We determine at what number of layers the minimum direct gap of Sc2Br3F3 (R3) comes to 1.61 eV within a tolerance of 0.10 eV. The calculations are carried out with LDA in CP2K. All calculations start from crystal structures that had been relaxed beforehand with PBE+D3(BJ). Only the settings 1, 2, 3 and 5 layers are admissible in the runs, which means that the search proceeds over these values alone.

The search opens with a run at 5 layers, which gives 0.28 eV.

The extreme setting used in the first run produced a value that was too low, which leaves only one side of the range open. The run with 2 layers follows and gives 2.36 eV.

With the target between the outcomes at 2 layers and 5 layers, the search moves to 3 layers, a setting between the two, where the result is 1.66 eV.

The target of 1.61 eV is thus met within the tolerance, which concludes the search.